We look for a formation energy of −0.72 eV/atom, within 0.07 eV/atom, among 8 crystals of space group Pnma. Each candidate is calculated in turn with r2SCAN+rVV10 in VASP. From previous calculations, the volumes per atom of the candidates are:

<table>
<tr><th>candidate</th><th>volume per atom (Å³)</th></tr>
<tr><td>GeSe</td><td>23.687</td></tr>
<tr><td>PtSi</td><td>15.007</td></tr>
<tr><td>GeICl</td><td>30.159</td></tr>
<tr><td>Se2C</td><td>28.714</td></tr>
<tr><td>Sc2Se3</td><td>21.090</td></tr>
<tr><td>SnS</td><td>24.661</td></tr>
<tr><td>ScGaO3</td><td>9.996</td></tr>
<tr><td>Sb2Se3</td><td>27.781</td></tr>
</table>

To choose among the candidates, we use what earlier results show for crystals of space group Pnma: a larger volume per atom mostly comes with a higher formation energy.

For Sb2Se3, the first candidate, the result is −0.29 eV/atom. Since the value lies above the target, we take SnS, whose volume per atom is smaller at 24.661 Å³. Its result is −0.56 eV/atom. From the last two results, a straight line meets the target at a volume per atom of roughly 22.812 Å³. Among those left, GeSe is nearest with 23.687 Å³, and its result is −0.21 eV/atom. GeSe does not follow the rule of thumb: its result is further from the target. Other factors besides volume per atom play a part, so we go on. Since the value lies above the target, we take PtSi, whose volume per atom is smaller at 15.007 Å³. Its result is −0.70 eV/atom. So this crystal meets the target −0.72 eV/atom, and no further candidates need to be checked.